We want to find the share of N replaced by C at which ZrN (rock salt) has a mean nearest-neighbour distance of 2.2957 Å, within 0.0030 Å. The runs are done with PBE in Quantum ESPRESSO 7.5. Keep in mind that calculations are available only at 0, 25, 50, 75 and 100 %, so the answer has to be one of these settings.

The calculation at 50 % comes out at 2.3230 Å. Too high. To learn which direction helps, we make a second run at 25 % and obtain 2.3110 Å. Continuing in the same direction to 0 %, we find 2.2971 Å. The result lies within the tolerance, and we are done.